Calculations with PET-OMat-S in UPET are carried out at several settings of share of Sc replaced by Ga in order to determine where the mean nearest-neighbour distance of ScAlN2 (R-3m) reaches 2.080 Å, within 0.003 Å. The set of admissible settings is restricted to 0, 25, 50, 75 and 100 %.

A first calculation is carried out at 0 %. It gives 2.126 Å.

At the extreme setting used first, the computed value is too high. The remaining settings lie on a single side, and 25 % is taken next. It gives 2.101 Å.

A straight line through the last two runs reaches the target at about 46 %. The nearest available setting is 50 %, which gives 2.081 Å.

The result matches the target within the tolerance, and the workflow stops after three runs.